## A search among crystals of space group Pm for a specified formation energy

The aim is to find, among 9 crystals of space group Pm, a crystal whose formation energy is -0.59 eV/atom to within 0.09 eV/atom. Candidates are calculated one after another using SevenNet-0+D3(BJ) in SevenNet. The mean nearest-neighbour distance of each candidate is known from earlier calculations and is listed below.

<table>
<tr><th>candidate</th><th>mean nearest-neighbour distance (Å)</th></tr>
<tr><td>K8Si3SnO12</td><td>2.07</td></tr>
<tr><td>Ga2BP3</td><td>2.13</td></tr>
<tr><td>Zr2TiPb3O9</td><td>2.07</td></tr>
<tr><td>CaHfTiPbO6</td><td>2.03</td></tr>
<tr><td>Al3GaB2P6</td><td>2.14</td></tr>
<tr><td>GaAlN2</td><td>1.91</td></tr>
<tr><td>Bi3SbTe6</td><td>3.07</td></tr>
<tr><td>GaIn3Se2S2</td><td>2.50</td></tr>
<tr><td>InSb3Te5Se</td><td>2.96</td></tr>
</table>

Previous calculations on crystals of space group Pm show that a higher formation energy is mostly found together with a larger mean nearest-neighbour distance. The next candidate is chosen with this in mind.

1. Calculation begins with InSb3Te5Se, which gives -0.22 eV/atom.
2. Being too high, the last result points to a smaller mean nearest-neighbour distance. GaIn3Se2S2, with 2.50 Å, is calculated next and gives -0.56 eV/atom.

With this result inside the tolerance, the crystal is identified and the search stops.